One by one, 11 crystals that contain platinum are calculated with PET-OMAD-S in UPET, with the goal of finding a Young's modulus of 120.6 GPa within 7.0 GPa. Earlier calculations provide the volume per atom for all of the candidates, summarised in the table that follows.

```json
[
  {"candidate": "AuPt7", "structure": "Fm-3m", "volume per atom (Å³)": 15.22},
  {"candidate": "ZrPtGe2", "structure": "Pmn2_1", "volume per atom (Å³)": 17.34},
  {"candidate": "Ta6AlPt", "structure": "Pm-3", "volume per atom (Å³)": 16.92},
  {"candidate": "NaPt2S3", "structure": "R-3m", "volume per atom (Å³)": 20.20},
  {"candidate": "TiPtSi2", "structure": "P2_1/m", "volume per atom (Å³)": 15.27},
  {"candidate": "PtSn3SeS7", "structure": "R3m", "volume per atom (Å³)": 22.84},
  {"candidate": "LiPtClO6", "structure": "P312", "volume per atom (Å³)": 10.55},
  {"candidate": "Be5Pt", "structure": "F-43m", "volume per atom (Å³)": 8.75},
  {"candidate": "MgPt", "structure": "WC type", "volume per atom (Å³)": 15.94},
  {"candidate": "Zn2Cd3Pt3", "structure": "Pmm2", "volume per atom (Å³)": 16.06},
  {"candidate": "Nb6AuPt", "structure": "Pm-3", "volume per atom (Å³)": 17.10}
]
```

Earlier results for crystals that contain platinum show that those with a larger volume per atom mostly have a lower Young's modulus. This trend guides the choice among the candidates.

We begin with ZrPtGe2, for which the calculation gives 56.7 GPa. As the value is too low, the next candidate should have a smaller volume per atom. For AuPt7, with 15.22 Å³, the calculation gives 116.6 GPa. The search thus ends with this crystal, which matches the target of 120.6 GPa within the tolerance. In total it took two runs.